**Finding the pressure that gives Al2O3 (R-3c) a wanted minimum direct gap**

Using PBE in FLEUR MaX-R8.1, we calculate the minimum direct gap of Al2O3 (R-3c) at several values of the pressure until it reaches 6.357 eV, within 0.040 eV. Before these calculations, the structures were relaxed with PBEsol, which is not the method used for the values themselves. Calculations are available only at 0, 5, 10, 15 and 20 GPa, so the answer has to be chosen from among these settings.

At 0 GPa, the first run gives a value of 6.132 eV.

We started at one end of the available settings, and the value there is too low. Only the settings on the opposite side can help, so the next run uses 10 GPa and yields 6.598 eV.

Taking the last two runs as points on a straight line puts the target at roughly 4.8 GPa. Running at 5 GPa, as near to that as the settings allow, gives 6.372 eV.

At 5 GPa we obtain 6.372 eV, close enough to 6.357 eV, so the search is complete after three runs.